Which pressure gives Ba2Hf2SO5 (Pmmm) a minimum direct gap of 2.306 eV, within 0.010 eV? Each run is a PBE calculation in VASP. Only the settings 0, 3, 6, 9 and 12 GPa are open for runs.

First run at 0 GPa: 2.394 eV. First run at an extreme setting: the value is too high. All remaining settings lie on one side of it. Next is 3 GPa, with a result of 2.350 eV. On a straight line through the last two runs, the target falls at about 6.0 GPa. The run at 6 GPa, closest to that, gives 2.303 eV. That lies close enough to the target of 2.306 eV, and the search stops here after three runs.